The question for Ag2AuSn (Pmm2) is at which biaxial strain in the (010) plane its mean nearest-neighbour distance reaches 2.8595 Å, within 0.0010 Å. I am answering it with PET-OMAD-S calculations in UPET 0.3.1. I can only run calculations at the following settings: -1.6, -0.8, 0, +0.8 and +1.6 %.

I started at +1.6 %, which gives 2.8553 Å.

First run: extreme setting, value too low. Remaining settings lie on one side. Run at +0.8 % gives 2.8590 Å.

That result, 2.8590 Å at +0.8 %, is close enough to 2.8595 Å, and the search ends here after two runs.